# Crystals of space group P-6m2: looking for a given longitudinal speed of sound

The task is to find which of 11 crystals of space group P-6m2 has a longitudinal speed of sound of 3.951 km/s, within 0.100 km/s. We calculate the longitudinal speed of sound for one candidate at a time with MACE-MPA-0 in MACE.

The table below lists the mean nearest-neighbour distance of each candidate, taken from earlier calculations.

```
candidate	mean nearest-neighbour distance (Å)
GaFe2Si	2.416
NiAg9	2.851
Mn6PdIr	2.546
ZrHfW2N4	2.204
Sc2AlInO6	2.016
Zr2HfTaN4	2.250
Ni3SnBi	2.524
Mn6PtIr	2.494
MnFe2Co	2.460
Zr3MoN4	2.260
TaMoC2	2.219
```

Among crystals of space group P-6m2, a larger mean nearest-neighbour distance mostly goes with a lower longitudinal speed of sound, according to earlier results. That helps us decide which candidate to try. Our first candidate, Zr3MoN4, gives a longitudinal speed of sound of 7.184 km/s. Too high. We pick NiAg9, whose mean nearest-neighbour distance is larger at 2.851 Å, and obtain 3.554 km/s. That is too low, so we move to a crystal with a smaller mean nearest-neighbour distance: Mn6PdIr, at 2.546 Å. It gives 3.934 km/s. With this result, the crystal we were after has been found.